To locate the biaxial strain in the (0001) plane giving a mean nearest-neighbour distance of 2.6168 Å (within 0.0020 Å) for Sn4Se3S5 (P3m1), a series of LDA calculations was run in CP2K 2026.2. The grid of settings comprised 0, +1, +2 and +3 % only.

Starting at 0 %, we obtained 2.6066 Å. Because stretching a crystal usually moves its atoms apart, and the result up to that point was too low, +1 % was chosen next. It gave 2.6176 Å. This was within the tolerance, and the search ended. Interpolation between the runs placed exactly 2.6168 Å at about +0.93 %.